Target elastic constant C44 in crystals that contain arsenic: candidate search

The question is which of 13 crystals that contain arsenic reaches an elastic constant C44 of 16.99 GPa within 2.00 GPa. Calculations with PBEsol in VASP address one candidate at a time. Previously calculated mean nearest-neighbour distances of the candidates are as follows.

| candidate | structure | mean nearest-neighbour distance (Å) |
|---|---|---|
| GaIn3As4 | P-4m2 | 2.5768 |
| CaMg2As2 | P-3m1 | 2.7218 |
| HfTiAsC | P4/mmm | 2.3858 |
| AlIn5As3N3 | P3m1 | 2.2940 |
| Ga4SbAs3 | P3m1 | 2.4772 |
| Ga2SbAsN2 | P3m1 | 2.1393 |
| Al2InAs3 | I-4m2 | 2.4929 |
| NaMgAs | P4/nmm | 2.7752 |
| Al2BAs2P | I-4m2 | 2.2574 |
| NaSnAs | P6_3mc | 2.8071 |
| Ga2BAsP2 | I-4m2 | 2.2191 |
| Ga3InAs2N2 | P3m1 | 2.1622 |
| NaAsSe2 | R3m | 2.7728 |

Guide for the choice: in earlier results on crystals that contain arsenic, those with a larger mean nearest-neighbour distance mostly had a lower elastic constant C44.

Starting with CaMg2As2, the calculation gives 42.13 GPa. Above target. NaSnAs, whose mean nearest-neighbour distance is larger at 2.8071 Å, gives 12.91 GPa. By a linear estimate from the last two results, the target lies at about 2.7952 Å in mean nearest-neighbour distance. Next is NaMgAs (2.7752 Å): 16.00 GPa. This crystal is the one sought. Search complete.